Suppose an elastic constant C44 of 14.6 GPa is required, within 2.0 GPa. Which of 8 crystals that contain potassium provides it? We calculate candidates one at a time, using the unnamed code with PBE. From earlier calculations we already have the mean nearest-neighbour distance for every candidate:

```
candidate	mean nearest-neighbour distance (Å)
KBa3Ru2O9 (P6_3/mmc)	2.1427
K4ZnSbAs (R3m)	3.0247
KF (rock salt)	2.7104
KScTi2O6 (Fm-3m)	2.0966
KLaHf2O6 (Fm-3m)	2.2418
K2CaIN (P4/mmm)	2.8360
KNbO3 (R3m)	2.0693
KPd2As2 (P4/mmm)	2.7399
```

Among crystals that contain potassium, earlier results show that the elastic constant C44 is mostly lower where the mean nearest-neighbour distance is larger. This rule guides the search.

1. For KNbO3, the first candidate, the result is 24.4 GPa.
2. Too high, then. Next is KLaHf2O6, whose mean nearest-neighbour distance of 2.2418 Å is larger, and it yields 73.8 GPa.
3. Contrary to expectation, KLaHf2O6 takes us further from the target, a sign that mean nearest-neighbour distance is not all that counts. We continue searching. To bring the result down, the search picks a crystal with a larger mean nearest-neighbour distance: K4ZnSbAs (3.0247 Å). It gives 3.2 GPa.
4. Next, a linear estimate gives a mean nearest-neighbour distance of about 2.8983 Å, and K2CaIN, with 2.8360 Å, is the closest candidate left. It gives 16.3 GPa.

That result matches the target of 14.6 GPa, and the search stops after four runs.